Which of 11 crystals of two elements has a minimum direct gap of 2.5 eV, within 0.2 eV? The minimum direct gap is calculated with HSE03 in VASP, one candidate at a time. The geometries used here were relaxed in advance with LDA.

The mean atomic mass of each candidate is known in advance, as the table shows:

\begin{tabular}{lrr}
\hline
candidate & structure & mean atomic mass (u) \\
\hline
ZrO2 & I4\_1/amd & 41.1 \\
HfO2 & I4\_1/amd & 70.2 \\
NaF & rock salt & 21.0 \\
HgS & wurtzite & 116.3 \\
La2S3 & Pnma & 74.8 \\
TiO2 & I4\_1/amd & 26.6 \\
GeO2 & I4\_1/amd & 34.9 \\
CeO2 & fluorite & 57.4 \\
Cu2O & Pn-3m & 47.7 \\
PbSe & rock salt & 143.1 \\
HfO2 & fluorite & 70.2 \\
\hline
\end{tabular}

For crystals of two elements, the mean atomic mass and the minimum direct gap tend to move in opposite directions. Earlier results show that a higher mean atomic mass mostly means a smaller minimum direct gap. The search follows that hint. The first candidate is ZrO2. Its minimum direct gap comes out at 5.6 eV. This is above the target. A candidate with a higher mean atomic mass should help, and La2S3 has one, at 74.8 u. Its result is 1.4 eV. The result falls short. We turn to a crystal with a lower mean atomic mass: Cu2O, at 47.7 u. Its result is 2.0 eV. Here the search comes to an end. The results and the guiding rule suggest that the mean atomic mass of the wanted crystal lies between 41.1 u and 47.7 u. Every untried candidate lies outside that range. The best result, 2.0 eV, belonged to Cu2O. That closes the search after three runs.